For CrBr3 (R-3), the strain along [1-100] under uniaxial stress was sought at which the volume per atom equals 26.124 Å³ to within 0.010 Å³, using VASP 6.6.1 with rev-vdW-DF2. The runs are restricted to the settings -1.5, -1, -0.5 and 0 %.

Starting at 0 % gave 26.272 Å³.

As the result is too high and stretching a crystal usually gives it more volume, the search was moved accordingly. With −0.5 %, 26.198 Å³ was obtained.

A straight line through the last two runs reaches the target at about −1.00 %. The nearest available setting, −1 %, gave 26.124 Å³.

With this result inside the tolerance, the search was concluded after three runs.